At what pressure does Te2SO9 (Cmmm) reach a density of 4.69 g/cm³, to within 0.03 g/cm³? I run PBE calculations in VASP 6.6.1 to answer that. I can run the calculations at 0, 4, 8 and 16 GPa and at no other settings.

Starting at 0 GPa, I get a value of 4.40 g/cm³. At this point the result is too low, and pressure raises the density. That points to 8 GPa, and the run there gives 4.70 g/cm³.

This meets the target 4.69 g/cm³ within the tolerance, so no further runs are needed. Interpolating between the runs, exactly 4.69 g/cm³ would come at about 7.73 GPa.